W2Te3Se (single layer): vary strain along the line at right angles to a shortest lattice vector under uniaxial stress until the minimum direct gap is 1.114 eV (tolerance 0.007 eV). Calculated with PBEsol using FLEUR. Before the runs, all structures had been relaxed with PBE. Runs are available only at 0, +0.75, +1.5 and +3 %.

Start at +1.5 %. Result: 1.092 eV. Below target, direction unknown from one point. Second run at +0.75 % gives 1.127 eV. No setting meets the tolerance. +0.75 % and +1.5 % are neighbouring settings and the target of 1.114 eV lies between their results, but neither is close enough. Closest: +0.75 %, at 1.127 eV. Linear interpolation between the two reaches the target at about +1.03 %.